# Screening crystals of space group Cm for a target band gap

Using G0W0@PBE in VASP 6.6.1, candidates from 14 crystals of space group Cm are calculated one after another until one has a band gap of 1.56 eV, within 0.10 eV. The geometries come from an earlier relaxation with rev-vdW-DF2. Each candidate's mean atomic mass is known beforehand, as listed below.

| candidate | mean atomic mass (u) |
|---|---|
| MgGeSn2O4 | 49.79 |
| Sn3PbO4 | 78.42 |
| B3PN2 | 15.24 |
| Ga4TeSe2S | 74.56 |
| Sn4SbAs3Te8S2 | 105.90 |
| B3AsN2 | 22.56 |
| Mg3GeO4 | 26.19 |
| BaSn3O4 | 69.68 |
| MgSn3O4 | 55.55 |
| AlB2N3 | 15.10 |
| CdGeSn2O4 | 60.81 |
| Sn4Sb3AsTe8S2 | 111.11 |
| Sn4Se5S3 | 80.49 |
| WTeS | 114.50 |

Among crystals of space group Cm, a higher mean atomic mass has mostly gone with a smaller band gap in earlier results, and the choice follows this. For Sn4Sb3AsTe8S2, the first candidate, the result is 0.18 eV. To bring the value up, BaSn3O4 follows, whose mean atomic mass of 69.68 u is lower. Result: 1.18 eV. A straight line through the last two results puts the target at a mean atomic mass of about 53.94 u. Of those left, MgSn3O4 comes nearest (55.55 u) and gives 1.75 eV. On a straight line through the last two points, the target lies near a mean atomic mass of 60.26 u. CdGeSn2O4 (60.81 u) is nearest and yields 1.60 eV. This is the crystal the search was for, and no further candidate is checked.